Among crystals that contain indium: a crystal with a specified minimum direct gap

This brief searches 10 crystals that contain indium for a minimum direct gap of 0.40 eV within 0.08 eV. Candidates are calculated one by one with PBE in GPAW 26.7.0. Each structure had first been relaxed with PBEsol. The mean atomic mass of each candidate is already known and is listed below.

```
candidate    structure  mean atomic mass (u)
In2O3             Pnma                  55.5
AlIn2AsP2         Imm2                  65.6
Al2In3SbAs4         Cm                  82.0
Al2GaInS6           R3                  43.1
GaInB2N4          P3m1                  32.8
LaIn2AsO6        P-3m1                  53.9
Al3Ga2InP6          Cm                  43.4
Sc3Al2InN6        P3m1                  32.3
ScAl2InO6        P-3m1                  31.0
AlIn2Sb2P        I-4m2                  88.5
```

Earlier results suggest that, within crystals that contain indium, the minimum direct gap is mostly smaller where the mean atomic mass is higher. This informs the next choice.

The search starts with LaIn2AsO6, which gives 2.31 eV. Above target. Next is AlIn2Sb2P, whose mean atomic mass is higher, at 88.5 u. It returns 0.27 eV. The straight line through the two latest results meets the target at a mean atomic mass near 86.3 u. The next candidate, Al2In3SbAs4 (82.0 u), returns 0.34 eV. That matches the target of 0.40 eV within the tolerance, so this is the crystal looked for, found after three runs.